## Screening crystals of space group Imm2 for a given lattice parameter a

The goal is a crystal with a lattice parameter a of 4.1268 Å. A deviation of up to 0.0500 Å is accepted. There are 9 crystals of space group Imm2 to choose from. We calculate them one by one with optB86b-vdW in VASP 6.6.1. Each candidate is listed below with its known mean atomic mass.

```
candidate,mean atomic mass (u)
SiGe,50.4
SiGe5,65.2
Zn2CdS3,56.6
Zn2CdO3,48.5
Y4Te4SeS,97.7
Zn2CdSe3,80.0
W3MoS8,75.3
Si5Sn,43.2
ZnCd2Te3,112.2
```

Among crystals of space group Imm2, earlier results link a higher mean atomic mass to a larger lattice parameter a in most cases. This guides the search. The first candidate is Zn2CdO3. Its lattice parameter a comes out at 3.3323 Å. The result is too low. We turn to a higher mean atomic mass and choose Y4Te4SeS (97.7 u). It yields 4.5046 Å. A straight line through the last two results puts the target at a mean atomic mass of about 81.8 u. Of the crystals left, Zn2CdSe3 comes nearest, with 80.0 u. It gives 4.1120 Å. This is the crystal that was sought.